The goal is an effective electron mass of 0.231 mₑ, within 0.020 mₑ, among 11 crystals of three elements. We calculate candidates one by one with revPBE+D3(BJ) in SIESTA.

For each candidate, we already know the minimum direct gap from previous calculations. The table collects these values.

```
candidate  structure  minimum direct gap (eV)
Na2CO3          C2/m                     4.45
MgSnO2        P2_1/m                     2.24
Ga3InSe4        P3m1                     0.56
Rb2ICl        P4/mmm                     3.89
ZnSnN2        Pna2_1                     0.34
Mg3Se2S        I-4m2                     3.04
ZnSiN2           R3m                     0.84
ZnSiN2        Pna2_1                     3.97
ZnAu2O4     I4_1/amd                     1.12
K2Na3F5         R-3m                     6.28
ZnPb3O4         P4mm                     1.75
```

Among crystals of three elements, a larger minimum direct gap mostly goes with a larger effective electron mass, according to earlier results. This guides which candidate we try.

1. We begin with K2Na3F5 and obtain an effective electron mass of 0.562 mₑ.
2. Too high, so we pick ZnSiN2 (Pna2_1), with a smaller minimum direct gap of 3.97 eV, and get 0.343 mₑ.
3. Fitting a straight line to the last two results gives about 2.79 eV for the minimum direct gap. The closest candidate left is Mg3Se2S (3.04 eV), which yields 0.217 mₑ.

So this crystal is the one we look for, found after three runs.